**Selection of a crystal by minimum direct gap from crystals of space group Fm-3m**

The aim is to find which of 10 crystals of space group Fm-3m has a minimum direct gap of 3.34 eV, within 0.10 eV. The minimum direct gap is calculated with GLLB-SC in GPAW, one candidate at a time. The calculations use structures relaxed with PBEsol. The table lists the known mean atomic mass of every candidate.

| candidate | mean atomic mass (u) |
|---|---|
| Sr2ZnMoO6 | 43.26 |
| Cs2InAgCl6 | 70.12 |
| Cs2AgAsBr6 | 92.80 |
| NaNF6 | 18.87 |
| Sr2CaWO6 | 49.52 |
| Cs2SiF6 | 45.32 |
| Ba2MgWO6 | 57.88 |
| Ba2ZnWO6 | 61.99 |
| K2SeBr6 | 70.73 |
| Rb2TlSbCl6 | 70.98 |

For crystals of space group Fm-3m, earlier results show that a higher mean atomic mass mostly goes with a smaller minimum direct gap, and the choice of candidates follows this.

We start with Sr2CaWO6, which gives 5.25 eV.

Since the value exceeds the target, Ba2ZnWO6 follows, with a higher mean atomic mass (61.99 u) and a result of 5.23 eV.

Too high, so we move to a higher mean atomic mass: Rb2TlSbCl6, with 70.98 u, gives 2.25 eV.

By a straight line through the two latest results, the target lies near a mean atomic mass of 67.69 u. Cs2InAgCl6, at 70.12 u, is nearest and gives 2.30 eV.

Of the values computed in four runs, the one for Cs2InAgCl6 (2.30 eV) came closest. By those results and the search rule, the wanted crystal should have a mean atomic mass between 61.99 u and 70.12 u. No untried candidate falls there, so the search ends without a result.